Adjusting the biaxial strain in the (0001) plane to set the minimum direct gap of Si3Ge3N8 (R3)

The aim was to find the biaxial strain in the (0001) plane that brings the minimum direct gap of Si3Ge3N8 (R3) to 5.103 eV, within a tolerance of 0.030 eV, on the basis of G0W0@r2SCAN calculations carried out in VASP. All calculations were carried out on structures that had been relaxed beforehand using PBEsol. Runs can be carried out only at -1.5, -0.75, 0, +0.75 and +1.5 %, with no intermediate settings.

The first run, at +0.75 %, gives 4.904 eV.

Being too low, this value called for a second run to establish the direction, and at 0 % we find 5.112 eV.

This value is within the tolerance, so the search ends after two runs.